## GaN (wurtzite): biaxial strain in the (0001) plane required for a target minimum direct gap

For GaN (wurtzite), the biaxial strain in the (0001) plane giving a minimum direct gap of 1.700 eV within 0.010 eV is located with PBEsol calculations in Elk. Prior to these calculations, the structures were relaxed with PBE. Calculations are available only at -1.5, -0.75, 0, +0.75 and +1.5 %.

A first run at 0 % gives 1.668 eV. This is too low, and one run does not show which way to go, so a second run is made at +0.75 %. It gives 1.601 eV. Since the last step went the wrong way, -0.75 %, on the other side, comes next and gives 1.703 eV. This lies within tolerance, so the search stops after three runs.